Our search covers 10 crystals that contain antimony. The target is a band gap of 1.3 eV with a tolerance of 0.1 eV. Each step is one calculation with WC in SIESTA.

The mean atomic mass of every candidate is known beforehand and is shown below.

| candidate | structure | mean atomic mass (u) |
|---|---|---|
| InAlSb2 | P-4m2 | 96.3 |
| Al2Ga3Sb3N2 | Cm | 65.6 |
| SrSb2O6 | P-31m | 47.5 |
| In6SbAs5 | Cm | 98.8 |
| Al6SbAs4P | Cm | 51.2 |
| Ga3In2Sb4P | R3m | 95.7 |
| Al6SbAs5 | Cm | 54.9 |
| Na4HgSb2 | R-3m | 76.6 |
| Ga6SbAs5 | Cm | 76.2 |
| NbFeSb | half-Heusler | 90.2 |

Among crystals that contain antimony, a higher mean atomic mass has mostly gone with a smaller band gap in earlier results. This helps us decide which candidate to try.

The first candidate is Ga3In2Sb4P, which gives 0.0 eV.

Too low. To bring the value up, we move to a lower mean atomic mass. The next candidate is Al2Ga3Sb3N2 with 65.6 u, and it gives 0.0 eV.

That is too low, so next we pick a crystal with a lower mean atomic mass: SrSb2O6, at 47.5 u. It gives 2.5 eV.

From the last two points, a straight line gives a mean atomic mass of about 56.2 u for the target. We pick Al6SbAs5, whose mean atomic mass of 54.9 u is nearest, and obtain 1.0 eV.

A straight line through the last two results puts the target at a mean atomic mass of about 53.4 u. Of the crystals left, Al6SbAs4P comes nearest, with 51.2 u. It gives 1.2 eV.

We are now within the tolerance, so this is the crystal the search was meant to find.